This problem asks for the share of Mo replaced by Ag that brings the density of states near the Fermi level of MoP2 (Cmc2_1) to 0.20 states/eV per atom, within 0.01 states/eV per atom. Each run is an r2SCAN calculation in the unnamed code. The settings for which runs can be made are limited to 0, 8.33, 12.5 and 25 %. Values between or beyond these cannot be calculated.

The search begins at 12.5 %, where the result is 0.26 states/eV per atom. This exceeds the target. To learn which way to go, a second run is made at 25 %, which gives 0.31 states/eV per atom. Since the last step went the wrong way, 8.33 %, on the opposite side, is tried next. The result is 0.21 states/eV per atom. This is within the tolerance, and the search ends here.